The aim was to find which of 11 crystals that contain selenium had a density of 5.350 g/cm³, within 0.100 g/cm³. The density was calculated with SevenNet-l3i5 in SevenNet 0.13.0 for one candidate at a time. The candidates are listed below together with their mean atomic mass, which was known in advance.

| candidate | mean atomic mass (u) |
|---|---|
| NbCu3SeS3 (R3m) | 57.34 |
| Zn4Se3S (P4/mmm) | 66.31 |
| GeBi2Te2Se2 (I-4m2) | 129.10 |
| SrCaCrBiSe6 (F-43m) | 86.25 |
| Pb7Se2S5 (C2/m) | 126.33 |
| Mg3ZnSe4 (P4/mmm) | 56.77 |
| MgMnSe2 (P-4m2) | 59.30 |
| AlGaIn2Te3Se (Immm) | 98.51 |
| YAlSe3 (P6_3/mmc) | 70.56 |
| BaAg2GeSe3S (Cm) | 86.83 |
| In2CuAgSe4 (I-4) | 89.62 |

For crystals that contain selenium, previous results indicated that the mean atomic mass and the density mostly rose together, those with a higher mean atomic mass having a higher density. This informed the selection. For AlGaIn2Te3Se, the first candidate, the calculated density was 5.868 g/cm³. Being too high, the result led to the choice of BaAg2GeSe3S, a crystal with a lower mean atomic mass of 86.83 u, which yielded 5.336 g/cm³. This crystal matched the target of 5.350 g/cm³, and the search ended after two runs.